For In5Cl9 (R-3c), which pressure gives a band gap of 2.613 eV within 0.030 eV? Calculations with revTPSS in VASP decide. Structures: relaxed with PBEsol before these calculations. Runs can be made only at 0, 1.5, 3 and 6 GPa.

At 0 GPa, the first run gives 2.792 eV. Since the first run already sat at an end of the range and came out too high, every remaining candidate lies on one side of it. Next: 1.5 GPa. Result: 2.600 eV. The result lies within the tolerance around the target 2.613 eV. The search stops after two runs. Interpolating between the runs gives about 1.40 GPa for exactly 2.613 eV.